Selection of a crystal with a given shear modulus from crystals of three elements

The task is to find, among 13 crystals of three elements, one whose shear modulus equals 117.39 GPa within 4.00 GPa. Each candidate is calculated in turn with MACE 0.3.16 at the MACE-MPA-0 level.

In the following table, the volume per atom known from earlier calculations is shown for each candidate.

```
candidate  structure  volume per atom (Å³)
AlGa2P3         Imm2                 20.86
Ti2CuRu       P4/mmm                 14.44
Fe3RuW2         Ama2                 12.85
TaW2N3          Amm2                 10.18
Ni5Si3Ge2       C2/m                 12.97
Co2Ni3O5        R-3m                  9.85
Ti3NbO8         Pmm2                 18.09
TiNiSi        P4/nmm                 13.43
Al2In3As5       Imm2                 26.93
FeNiB           Ima2                  8.92
GaIn2N3         Immm                 11.94
Sc3In2N5        R-3m                 12.05
FeNi2Ir         Pmm2                 12.21
```

In earlier results for crystals of three elements, the volume per atom and the shear modulus mostly change in opposite directions: a larger volume per atom is accompanied by a lower shear modulus. The choice of candidates follows this trend.

For Ti3NbO8, the first candidate, a shear modulus of 25.35 GPa is calculated. The value falls short of the target. Next, FeNiB is chosen for its smaller volume per atom (8.92 Å³), and 118.91 GPa is obtained. This is the crystal that was sought, and the search ends after two runs.